### Selection by minimum optical phonon frequency from crystals of space group P4mm that contain rhodium

Which of 14 crystals of space group P4mm that contain rhodium has a minimum optical phonon frequency of 156 cm⁻¹, within 2 cm⁻¹? Minimum optical phonon frequency is calculated for one candidate at a time with PBEsol in the unnamed plane-wave code.

Table: mean nearest-neighbour distance per candidate, from earlier calculations.

```
candidate,mean nearest-neighbour distance (Å)
TiTaAlRh,2.72
NbAlCuRh,2.59
NbAlCoRh,2.53
TaAlCoRh,2.53
HfAlCoRh,2.61
NbAlRhW,2.67
TiAlCoRh,2.53
PtRhIr2,2.68
Al3CuPtRh,2.58
TaAl3Rh2,2.56
Ti2CuRh,2.57
TiAlNiRh,2.55
TiAlCuRh,2.57
PtRhRu2,2.65
```

Trend used for selection, valid for crystals of space group P4mm that contain rhodium: a larger mean nearest-neighbour distance usually goes with a lower minimum optical phonon frequency, according to earlier results.

First calculated: NbAlCuRh, with a minimum optical phonon frequency of 147 cm⁻¹. Too low. Next candidate with a smaller mean nearest-neighbour distance: Ti2CuRh (2.57 Å), result 155 cm⁻¹. Search complete: this crystal meets 156 cm⁻¹.